BaGeO3 (cubic perovskite): setting the volume per atom by adjusting the pressure

You wanted to know what pressure brings the volume per atom of BaGeO3 (cubic perovskite) to 12.13 Å³, give or take 0.03 Å³. I ran PBEsol calculations in CP2K to find out. We can run at 0, 2, 4 and 8 GPa, but not at anything in between or beyond those.

The first run, at 0 GPa, gave 12.29 Å³. So far the value had come out too high. As pressure lowers the volume per atom, the sensible next step was 2 GPa, and that run gave 12.13 Å³. That falls within the tolerance, so no further runs were needed.